**Searching crystals of space group Pm-3m for a given refractive index**

The search covers 11 crystals of space group Pm-3m and seeks a refractive index of 1.46, within 0.03. Each step is one PBEsol calculation in VASP. Earlier calculations give the band gap of each candidate:

| candidate | band gap (eV) |
|---|---|
| RbNa3F4 | 4.679 |
| Ca4SeO3 | 2.593 |
| K4IF3 | 4.518 |
| Ba4SeO3 | 1.796 |
| BaSr3O4 | 2.313 |
| Li8TeO3 | 1.644 |
| Li4HI3 | 3.321 |
| Mg3H3N | 3.128 |
| Ba4TeS3 | 1.770 |
| Sr4SeO3 | 2.441 |
| CeHf3O8 | 2.136 |

Guide: among crystals of space group Pm-3m, earlier results link a larger band gap with a lower refractive index in most cases.

1. Li4HI3 is calculated first and gives 2.08.
2. To lower the result, the next crystal has a larger band gap: RbNa3F4, 4.679 eV, giving 1.41.
3. Drawing a straight line through the last two results gives a band gap of about 4.578 eV. The closest remaining crystal is K4IF3, at 4.518 eV, with 1.48.

This matches the target of 1.46, so this crystal is the one sought. The search ends after three runs.